Target: a volume per atom of 11.96 Å³ for MgZn4O5 (R3m), within 0.02 Å³. To get there, the biaxial strain in the (10-10) plane is changed and each run is calculated in VASP 6.6.1 with PBEsol. We can set up runs at -2, -1, 0, +1 and +2 % and at no other setting.

Beginning with +2 %, the value comes out at 12.05 Å³. Current value too high. As stretching a crystal usually gives it more volume, +1 % is the setting to try now. It gives 11.95 Å³. Result accepted: +1 % gives 11.95 Å³, close enough to 11.96 Å³, after two runs. Exactly 11.96 Å³ lies at about +1.10 % by interpolation between runs.